Adjusting the pressure to obtain a chosen maximum zone-centre phonon frequency without LO shift for Al2Ru (I4/mmm)

At which pressure does the maximum zone-centre phonon frequency without LO shift of Al2Ru (I4/mmm) come to 449 cm⁻¹, within 2 cm⁻¹? This is determined here by calculations with PBE, carried out in VASP. Only the settings 0, 4, 8 and 12 GPa were available for the runs.

At 0 GPa, the first calculation gives a value of 435 cm⁻¹.

The opening run sat at one end of the available settings, and the value it produced was too low. The remaining candidates all lie on one side, so 4 GPa comes next. Its result is 448 cm⁻¹. That value is close enough to the target of 449 cm⁻¹, and no further runs are needed.